**Finding the biaxial strain in the (001) plane at which Ta2O5 (Pmm2) reaches a target volume per atom**

Which biaxial strain in the (001) plane gives Ta2O5 (Pmm2) a volume per atom of 12.287 Å³, within 0.030 Å³? Runs with LDA in VASP 6.6.1 are carried out until this is settled. The setup permits calculations at -1.6, -0.8, 0, +0.8 and +1.6 %, and no other values can be chosen.

Starting at 0 %, the value comes out as 12.153 Å³. Because the current value is too low and stretching a crystal usually gives it more volume, the setting is moved accordingly. The run at +1.6 % gives 12.424 Å³. From the last two runs, a linear estimate gives about +0.79 %. The next run is made at +0.8 %, the setting closest to it, with the result 12.286 Å³. With this value the target of 12.287 Å³ is met within the tolerance, and the search is finished.